### Finding the pressure that gives AlGaIn2S6 (P-6m2) the maximum zone-centre phonon frequency without LO shift we want

Our goal here is a maximum zone-centre phonon frequency without LO shift of 452.94 cm⁻¹ for AlGaIn2S6 (P-6m2), within 2.00 cm⁻¹. We vary the pressure and calculate each setting with PBEsol in VASP 6.6.1. We can only run calculations at 0, 1, 2 and 4 GPa, so those are the settings we have to work with.

Our first try is at 0 GPa, and it comes out at 443.22 cm⁻¹. Starting at an end of the range, we get a value that is too low. That leaves one direction to search in. 2 GPa comes next and gives 460.41 cm⁻¹. We take a linear estimate through the last two runs: about 1.1 GPa. The nearest available setting, 1 GPa, gives 451.94 cm⁻¹. Close enough: the result sits within the tolerance, so the search ends here.